## Selecting from crystals that contain tin by minimum direct gap

We now ask which of 11 crystals that contain tin has a minimum direct gap of 0.639 eV, within 0.100 eV, calculating the minimum direct gap for one candidate at a time with rev-vdW-DF2 in Quantum ESPRESSO 7.5. Earlier calculations provide the formation energy for each of the candidates, and we collect these values in the table that follows.

```
candidate	formation energy (eV/atom)
SnBiSbTe4 (P2_1/m)	-0.213
BaSn2PbF8 (C2/m)	-2.795
Hf2SnS6 (C2/m)	-1.282
SnPb7Se6S2 (Pm)	-0.581
Sn3Bi6Te11Se (Cm)	-0.261
Sn4AsClF4 (Cm)	-1.466
Ge5Sn3TeSe7 (Pm)	-0.300
PtSnS4 (P3m1)	-0.489
SnPb3Br8 (P-6m2)	-0.989
SiSnC2 (P-3m1)	0.838
BaSnCl4 (R-3m)	-1.956
```

For crystals that contain tin, earlier results suggest that the formation energy and the minimum direct gap tend to move in opposite directions: a higher formation energy mostly comes with a smaller minimum direct gap. This helps us choose among the candidates.

We start with PtSnS4, whose minimum direct gap comes out as 1.397 eV. As the last result is too high, we pick SnBiSbTe4, whose formation energy of -0.213 eV/atom is higher, and find 0.231 eV. The straight line through the two most recent results reaches the target at a formation energy of about -0.310 eV/atom. Choosing the nearest remaining crystal, Ge5Sn3TeSe7 with -0.300 eV/atom, we find 0.581 eV. This crystal thus meets the target of 0.639 eV within the tolerance, and the search is complete after three runs.